**A crystal with a given mean nearest-neighbour distance among crystals that contain oxygen**

Calculations with MACE-MPA-0 in MACE 0.3.16 are run on 11 crystals that contain oxygen, one after the other, until one has a mean nearest-neighbour distance of 2.534 Å within 0.010 Å. Known values of the mean atomic mass for all candidates:

| candidate | structure | mean atomic mass (u) |
|---|---|---|
| CsYSn2O6 | I-42m | 55.52 |
| LiGaO2 | Pna2_1 | 27.17 |
| SrCu3O4 | Cmmm | 42.78 |
| NdAuSO | P4/nmm | 97.32 |
| Li2HfO3 | C2/m | 40.06 |
| Sr2TiSnO6 | P4/m | 43.78 |
| Zn5GeO6 | P3m1 | 41.29 |
| CdSiCO | P3m1 | 42.13 |
| Hf2ZnO5 | Cmcm | 62.79 |
| TiSi2O6 | I4/mmm | 22.23 |
| Hf2Pb3O7 | I4/mmm | 90.88 |

Earlier data on crystals that contain oxygen show a trend. A higher mean atomic mass mostly comes with a larger mean nearest-neighbour distance.

The search begins with Li2HfO3. The calculated mean nearest-neighbour distance is 2.115 Å. This is too low. A crystal with a higher mean atomic mass is next: NdAuSO, with 97.32 u. It gives 2.530 Å. This meets the target of 2.534 Å. The search ends here.